At which biaxial strain in the (0001) plane does the minimum direct gap of LiNbO3 (R3c) reach 3.575 eV, within 0.005 eV? This section answers the question with PBEsol calculations in the unnamed plane-wave code. Calculations are available only at -2, -1, 0, +1 and +2 %.

The search starts at 0 %, where the result is 3.535 eV.

This is too low, and a single run does not show which direction raises it, so a second run is made at +1 %. It gives 3.510 eV.

From a linear estimate through the last two points, the target lies at about −1.6 %. The next run therefore uses −2 % and gives 3.573 eV.

This meets the target 3.575 eV within the tolerance, and no further run is needed.